## Looking for a crystal with a chosen electron affinity among films that contain oxygen

Among 10 films that contain oxygen, I searched for the one whose electron affinity is 4.28 eV, with a tolerance of 0.10 eV. I calculated the electron affinity for each candidate in turn using PBEsol in GPAW.

Earlier calculations give the band gap for every candidate. I list them below.

```
candidate        crystal structure                    film  band gap (eV)
K4C4S3N4O(010)                   –  13 Å, O at the surface            4.3
TaAlO4(010)                   C2/c                   5.0 Å            3.1
ZrSiO4(110)                  F-43m                  11.7 Å            1.2
BaSrO4(100)                 Pmn2_1                  10.1 Å            2.4
AlAgO2(11-20)                 R-3m                   5.8 Å            1.5
Zn3Se2O(110)                     –  12 Å, O at the surface            0.4
ZrCu2WO6(11-20)                R-3                   5.2 Å            1.7
SiGeO4(001)                P-42_1m                   5.6 Å            2.8
BaMgC2O6(11-20)               R-3m                   7.5 Å            3.8
LaLuO3(11-20)                 P3m1                   3.7 Å            2.9
```

Among films that contain oxygen, a larger band gap mostly goes with a smaller electron affinity, according to earlier results. This helped me decide which candidate to try.

1. My first calculation was for AlAgO2(11-20), with a result of 3.75 eV.
2. To bring the result up, I went to ZrSiO4(110), which has a smaller band gap (1.2 eV). Its result was 4.34 eV.

I took this crystal as the answer, having made two runs.